Searching among crystals of three elements for a crystal with a chosen maximum zone-centre phonon frequency without LO shift

Which of 9 crystals of three elements has a maximum zone-centre phonon frequency without LO shift of 639 cm⁻¹, to within 30 cm⁻¹? The maximum zone-centre phonon frequency without LO shift is calculated for one candidate after another with SevenNet-l3i5 in SevenNet.

For all candidates the mean atomic mass is known in advance, as the table shows.

```
candidate  structure  mean atomic mass (u)
Cs2Pb3Bi        R-3m                 182.7
In4CO4        Cmc2_1                  59.5
LiZnB2         P-6m2                  23.5
Ni2OsSi      Heusler                  83.9
Nb2WMo3         Cmm2                 109.6
AlAsO4        P3_221                  27.7
NbV2W3          Cmmm                 124.4
Zr6In2Ni       P-62m                  92.9
RbBiF4          R-3m                  61.7
```

Guiding the choice is a rule from earlier results for crystals of three elements: as mean atomic mass rises, maximum zone-centre phonon frequency without LO shift mostly falls. The search begins with Ni2OsSi, which gives 167 cm⁻¹. The value lies below the target. A candidate with a lower mean atomic mass is needed. AlAsO4, at 27.7 u, gives 959 cm⁻¹. Next, In4CO4 is chosen, since its mean atomic mass of 59.5 u lies nearest to the 50.4 u given by a straight line through the last two results. It gives 656 cm⁻¹. That matches 639 cm⁻¹ closely enough, so the search stops after three runs.